Maximum zone-centre phonon frequency without LO shift of SiS2 (P3_221) as a function of pressure

Task: find the pressure that brings the maximum zone-centre phonon frequency without LO shift of SiS2 (P3_221) to 582 cm⁻¹ (tolerance 1 cm⁻¹). Method: HISS, program: the unnamed code. Runs can be carried out at 0, 1.5, 3 and 4.5 GPa and at no other setting.

First run: 0 GPa, result 574 cm⁻¹. The first run used a setting at one end of the range, and its value was too low. Only settings on one side remain, so the next run uses 1.5 GPa. It gives 582 cm⁻¹. This meets the target 582 cm⁻¹ within the tolerance. The search ends, having taken two runs.